# Search over biaxial strain in the (001) plane for the minimum direct gap of BaSrTi2O6 (P4/mmm)

Question: at which biaxial strain in the (001) plane does the minimum direct gap of BaSrTi2O6 (P4/mmm) reach 2.366 eV, within 0.006 eV? The answer is obtained from r2SCAN+D3(BJ) calculations in the unnamed plane-wave code. Calculations are available only at -2, -1, 0, +1 and +2 %.

An initial calculation at +1 % gives 2.433 eV.
The result lies above the target. To find out which way the value moves, a run at +2 % is made, giving 2.362 eV.
The deviation from the target 2.366 eV is within the tolerance, so the search stops here.
Exactly 2.366 eV corresponds, by interpolation between the runs, to about +1.94 %.